Among 10 crystals that contain germanium, we look for a crystal whose band gap equals 2.887 eV within 0.100 eV. Each candidate is calculated in turn with HSE06@PBE in GPAW 26.7.0. A relaxation with PBE provides the crystal structures used here. The following table gives the mean atomic mass of each candidate, available before the search.

```
candidate  structure  mean atomic mass (u)
Mg2GeSnO4         Pm                  38.0
Na2ZnGeO4       C2/m                  31.0
CsGeBr3       I4/mcm                  89.1
HfSiGe2O8       Immm                  40.0
Si3Ge           P3m1                  39.2
SiGe2SnO8       Cmm2                  35.0
GeSnO4          P2/c                  42.6
Si5GeSnC5         P3                  32.7
Si2GeSnO8         P3                  31.3
Ge5SnN8         R-3m                  42.4
```

In earlier results for crystals that contain germanium, the band gap is mostly smaller where the mean atomic mass is higher. This guides which candidate we examine next.

The search begins with HfSiGe2O8, which yields 3.770 eV. Since the result is too high, the next candidate has a higher mean atomic mass. For GeSnO4 (42.6 u), we obtain 2.873 eV. The result identifies this crystal as the one sought.